### Screening crystals that contain tellurium by band gap

Which of 8 crystals that contain tellurium has a band gap of 0.743 eV, within 0.050 eV? You calculate the band gap for one candidate at a time with RPBE in ABINIT. The structures come from an earlier relaxation with PBEsol, not with the method used here.

For each candidate you already know the mean atomic mass, as listed here.

```json
[
  {"candidate": "Sr4Te3Se", "structure": "Pm-3m", "mean atomic mass (u)": 101.5},
  {"candidate": "Zn2TeSe", "structure": "R3m", "mean atomic mass (u)": 84.3},
  {"candidate": "PbTe", "structure": "rock salt", "mean atomic mass (u)": 167.4},
  {"candidate": "Ca4Te3Se", "structure": "Pm-3m", "mean atomic mass (u)": 77.8},
  {"candidate": "Li3TaTe2Se2", "structure": "F-43m", "mean atomic mass (u)": 76.9},
  {"candidate": "MgCd3TeSe3", "structure": "P3m1", "mean atomic mass (u)": 90.8},
  {"candidate": "Li3TaTe2Se2", "structure": "Cmm2", "mean atomic mass (u)": 76.9},
  {"candidate": "Ba4Te3Se", "structure": "Pm-3m", "mean atomic mass (u)": 126.4}
]
```

Past results for crystals that contain tellurium guide the search. In these crystals a higher mean atomic mass mostly means a smaller band gap.

The search begins with Ca4Te3Se. The calculation yields a band gap of 1.599 eV. Since the value exceeds the target, Ba4Te3Se comes next, with a higher mean atomic mass of 126.4 u. It gives 1.649 eV. The result for Ba4Te3Se moves away from the target, against the rule of thumb, so the mean atomic mass is not all that counts. The search continues. To bring the value down, you take PbTe, with a higher mean atomic mass (167.4 u), and obtain 0.735 eV. The value is close enough to 0.743 eV, so this crystal is the answer.